Searching crystals of space group P3m1 for a target minimum optical phonon frequency

This search covers 16 crystals of space group P3m1. The goal is a minimum optical phonon frequency of 215.48 cm⁻¹ within 2.00 cm⁻¹, and candidates are calculated one after another using GFN1-xTB in tblite 0.8.0.

For each candidate we already have the bulk modulus from previous calculations, as listed here:

| candidate | bulk modulus (GPa) |
|---|---|
| SiC2 | 254 |
| NbWMo2S8 | 56 |
| AlGa2As3 | 57 |
| SiGe3Sn2 | 64 |
| AlGa3SbAs3 | 59 |
| Ga5In3P8 | 71 |
| Ge7Pb | 62 |
| Ge11Pb | 64 |
| GaInAsP3 | 62 |
| Si5Ge3SnC3 | 102 |
| Ge3Sn4Pb | 61 |
| Al2Ga6As7P | 55 |
| Si8Ge3Sn | 75 |
| Al3BAs2P2 | 82 |
| Ga2InAs3 | 59 |
| Ga3AsP2 | 65 |

We rely on a trend seen earlier for crystals of space group P3m1: where the bulk modulus is higher, the minimum optical phonon frequency is mostly higher as well. This helps decide which candidate comes next. We start with Ga2InAs3. It gives 26.37 cm⁻¹. To bring the value up toward the target, we try a higher bulk modulus. SiC2, at 254 GPa, gives 215.49 cm⁻¹. This is close enough to the target, and the search among the candidates ends here after two runs.